## Search over biaxial strain in the (100) plane for a set volume per atom of Zr3HfO8 (P-4m2)

The volume per atom of Zr3HfO8 (P-4m2) should come to 11.295 Å³ (tolerance 0.020 Å³). The biaxial strain in the (100) plane is varied, and each setting is calculated with AM05 in SIESTA. We can set up runs at 0, +0.75, +1.5 and +2.25 % and at no other setting.

First run at +0.75 %: 11.190 Å³. Stretching a crystal usually gives it more volume. With the value too low, that points to +2.25 % as the next setting. Result: 11.399 Å³. The last two runs, joined by a straight line, put the target near +1.50 %. Next is +1.5 %, the nearest available, with 11.295 Å³. Close enough to 11.295 Å³. Stopped after three runs.